This page records a search for the biaxial strain in the (010) plane at which the band gap of TaNbIn2O8 (P2) comes to 3.386 eV, with a tolerance of 0.009 eV. All runs use vdW-DF2 in SIESTA. The crystal structures were relaxed beforehand with r2SCAN. The set of possible runs is fixed: -1.5, -0.75, 0, +0.75 and +1.5 %.

The search begins with a run at 0 %, giving 3.317 eV. That falls short of the target. To find out which way to go, we add a run at −0.75 %, and it gives 3.368 eV. The last step went the right way but not far enough, so the next run is at −1.5 %, further on. It gives 3.411 eV. None of the available settings is within the tolerance. The target, 3.386 eV, falls between the results for −1.5 % and −0.75 %, and these two are neighbours. Of the two, −0.75 % is closer, with 3.368 eV. Drawing a straight line between the two results gives about −1.06 % for the target.